### Locating a prescribed mean nearest-neighbour distance within crystals that contain silicon

There are 12 crystals that contain silicon to choose from. We look for one with a mean nearest-neighbour distance of 1.978 Å, within 0.030 Å, calculating one candidate at a time with RPBE in SIESTA.

The mean atomic mass of every candidate is already known. The table lists it.

| candidate | structure | mean atomic mass (u) |
|---|---|---|
| Co2Pd2Si3Ge | Pm | 60.95 |
| TiNiSi2 | Pmmn | 40.68 |
| Si3C | Imm2 | 24.07 |
| TiSiO4 | P321 | 23.32 |
| Co2PtRuSi8 | P4/mmm | 53.22 |
| Si3SnO8 | C2 | 27.58 |
| Ti3PtSi4 | Pm | 56.38 |
| NbSiC2 | P-4m2 | 36.25 |
| SiO2 | P6_3/mmc | 20.03 |
| Ti3NbSi8 | Pmm2 | 38.43 |
| CoNiRuSi6 | Imm2 | 43.02 |
| NiSi | P6_3/mmc | 43.39 |

In earlier results for crystals that contain silicon, the mean atomic mass and the mean nearest-neighbour distance mostly rise together, so a higher mean atomic mass points to a larger mean nearest-neighbour distance. This rule informs the choice. The search starts with Co2Pd2Si3Ge. The result is 2.351 Å. This is too high, so a crystal with a lower mean atomic mass comes next. It is NiSi, with a mean atomic mass of 43.39 u, and it gives 2.288 Å. The value lies above the target. A lower mean atomic mass is called for, and Si3SnO8, at 27.58 u, gives 1.679 Å. Through the two latest results we draw a straight line, which meets the target near a mean atomic mass of 35.34 u. We take NbSiC2, with 36.25 u, and obtain 1.991 Å. The result falls within the tolerance around the target. This crystal is therefore the one looked for, found after four runs.